Can one of 8 crystals that contain zirconium reach a mean nearest-neighbour distance of 2.922 Å? A match within 0.010 Å counts. We test candidates one after another with r2SCAN+D3(BJ)-ATM, run in the unnamed plane-wave code. We already know the mean atomic mass of all candidates. Here it is.

```
candidate,mean atomic mass (u)
ZrTiN2 (Cm),41.78
BaZrO3 (cubic perovskite),55.31
ZrTiN2 (C2),41.78
Ba2ZrTiO6 (Fm-3m),50.97
ZrVS4 (P-3m1),45.07
ZrTiN2 (R-3m),41.78
ZrTiN2 (P4/mmm),41.78
ZrSnTe4 (P2/m),120.06
```

Earlier results give a useful hint, at least for crystals that contain zirconium. The mean atomic masses and mean nearest-neighbour distances mostly move together. So a candidate with a higher mean atomic mass likely has a larger mean nearest-neighbour distance. First up is ZrTiN2 (P4/mmm), with a mean nearest-neighbour distance of 2.209 Å. To bring the value up, we need a higher mean atomic mass. ZrSnTe4 has 120.06 u and gives 2.916 Å. This crystal is the one that was sought, and the search stops.